To find a crystal among 12 crystals that contain potassium with a shear modulus of 5.4 GPa to within 1.0 GPa, sequential PET-OMat-S calculations were carried out in UPET. For each candidate, the mean nearest-neighbour distance had been obtained in earlier calculations. These values are shown below.

| candidate | structure | mean nearest-neighbour distance (Å) |
|---|---|---|
| KScTeS | R3m | 2.8708 |
| KLiMnS2 | I-4m2 | 2.6461 |
| KMnF3 | cubic perovskite | 2.3080 |
| KF | rock salt | 2.7107 |
| K2PbBi3 | R-3m | 3.5637 |
| K3NaHg8 | P3m1 | 3.3304 |
| K4MnZnTe4 | I222 | 3.0673 |
| KPd2As2 | P4/mmm | 2.7389 |
| K2NiAs2 | Cmcm | 2.7690 |
| KEuAu2As2 | P-3m1 | 2.8500 |
| Cs3K9In2As6 | Pm | 3.1489 |
| K2NbVO6 | P4/mmm | 2.1111 |

The selection relied on a trend observed earlier for crystals that contain potassium: where the mean nearest-neighbour distance was larger, the shear modulus was mostly lower.

The first candidate was KMnF3, with a calculated shear modulus of 28.3 GPa. The result exceeded the target, so a candidate with a larger mean nearest-neighbour distance was calculated next. For KLiMnS2, with 2.6461 Å, the result was 10.6 GPa. Drawing a straight line through the last two results gave an estimated mean nearest-neighbour distance of about 2.7454 Å. The closest remaining candidate was KPd2As2, with 2.7389 Å, which gave 29.4 GPa. With KPd2As2, the result moved in the wrong direction, which indicated that the mean nearest-neighbour distance was not all that counted. Further candidates were calculated. Since the value exceeded the target, the next candidate was chosen with a larger mean nearest-neighbour distance. The calculation for K4MnZnTe4 (3.0673 Å) yielded 7.8 GPa. The last two results, joined by a straight line, pointed to a mean nearest-neighbour distance of about 3.1038 Å. Among those left, Cs3K9In2As6 was closest at 3.1489 Å, and it gave 5.3 GPa. The result met the target of 5.4 GPa within the tolerance, and this crystal was taken as the one sought.